At which biaxial strain in the (100) plane does the maximum zone-centre phonon frequency without LO shift of AlGaCo2 (P4/mmm) reach 349.4 cm⁻¹, within 0.9 cm⁻¹? Calculations with PBE in GPAW answer this. Runs can be made at -0.8, 0, +0.8 and +1.6 % only.

The first run, at 0 %, gives 355.3 cm⁻¹. This lies above the target. To find the direction, a run at +0.8 % follows. It yields 348.9 cm⁻¹. This is within the tolerance, and the search ended.